### Searching crystals that contain tantalum for a target mean nearest-neighbour distance

Target: a mean nearest-neighbour distance of 2.3131 Å, within 0.0300 Å. The candidates are 12 crystals that contain tantalum. Their mean nearest-neighbour distance is calculated one by one with PBE in GPAW. Known values of the mean atomic mass for the candidates are these.

\begin{tabular}{lr}
\hline
candidate & mean atomic mass (u) \\
\hline
TaAlO4 (Cmmm) & 45 \\
Li2ScTaIr4 (R-3m) & 126 \\
TaFeS4 (Cmmm) & 61 \\
TaCu (R-3m) & 122 \\
Y2TaNbO8 (P1) & 48 \\
LiTaO3 (P4/mbm) & 47 \\
TaAg (Cmmm) & 144 \\
TaWS8 (P422) & 62 \\
TaMoAs4 (Cm) & 96 \\
Ta2Cu (P4/mmm) & 142 \\
YScTa2O8 (I-4) & 52 \\
Ta2Nb (P-3m1) & 152 \\
\hline
\end{tabular}

The candidates are crystals that contain tantalum. For such crystals that contain tantalum, earlier results link a higher mean atomic mass with a larger mean nearest-neighbour distance in most cases. The choice relies on this link.

1. Li2ScTaIr4 is calculated first. Its mean nearest-neighbour distance is 2.6452 Å.
2. That is too high. The next candidate has a lower mean atomic mass. It is TaMoAs4, with a mean atomic mass of 96 u. It gives 2.6054 Å.
3. Too high. The next pick is TaWS8, whose mean atomic mass is lower, at 62 u. The result is 2.3061 Å.

That is the crystal looked for. No further candidates are needed.